Shear strain between [110] and [001] and the mean nearest-neighbour distance of GeO2 (rutile)

At which shear strain between [110] and [001] does the mean nearest-neighbour distance of GeO2 (rutile) reach 1.887 Å, within 0.001 Å? PET-OMat-S+D3(BJ) calculations in UPET 0.3.1 are used to find out. Runs are available only at 0, +1.5, +3 and +4.5 %.

Run 1 at 0 %: 1.893 Å. A run at one limit of the range gave a value that is too high. The search can only move inward from there. Next comes +3 %, with a result of 1.883 Å.

A straight line through the last two runs reaches the target at about +1.8 %. The nearest available setting, +1.5 %, gives 1.888 Å. The result matches the target of 1.887 Å within the tolerance, so the search stops after three runs.